AlGa2N3 (Cm): adjusting biaxial strain in the (001) plane to reach a chosen in-plane stress

Goal: find the biaxial strain in the (001) plane at which the in-plane stress of AlGa2N3 (Cm) reaches −3.12 GPa, within 0.50 GPa. We run PBEsol calculations in VASP. We can run the calculations only at -1.5, -0.75, +0.75 and +1.5 %.

The run at +1.5 % gives 5.17 GPa. So far the value is too high, and more stretching needs more tensile stress. This points to −0.75 % as the next setting. It gives −2.77 GPa. That is within the tolerance. The search takes two runs in total.